Density of FeSi (P2_13) as a function of pressure

For FeSi (P2_13), we look for the pressure at which the density equals 6.86 g/cm³ within a tolerance of 0.02 g/cm³. The answer is found by running PET-OMAD-S calculations in UPET at several settings. Runs can be carried out at 0, 4, 8, 12 and 16 GPa and at no other settings.

At 0 GPa, the starting point, the calculation yields 6.54 g/cm³. The result up to here was too low. Given that pressure raises the density, the appropriate next setting was 8 GPa, and it gave 6.76 g/cm³.

A linear estimate from the last two runs places the target near 11.6 GPa, so the next run is made at the nearest available setting, 12 GPa. It yields 6.87 g/cm³. The result falls within the tolerance around the target 6.86 g/cm³, which ended the search after three runs.